**Searching over the pressure for a wanted lattice parameter a in ZnAl2SiO6 (P-3m1)**

We look for the pressure that brings the lattice parameter a of ZnAl2SiO6 (P-3m1) to 2.9154 Å (tolerance 0.0008 Å), calculating with MACE-MPA-0+D3(BJ) in MACE 0.3.16. Only a fixed set of settings can be run here: 0, 1.5, 3 and 4.5 GPa.

A first run at 0 GPa comes out at 2.9212 Å. We are too high at the moment. Since pressure usually shortens the lattice parameters, 1.5 GPa is the sensible next step. It comes out at 2.9151 Å. Good enough. The search is finished. If exactly 2.9154 Å is wanted, interpolation between runs points to about 1.43 GPa.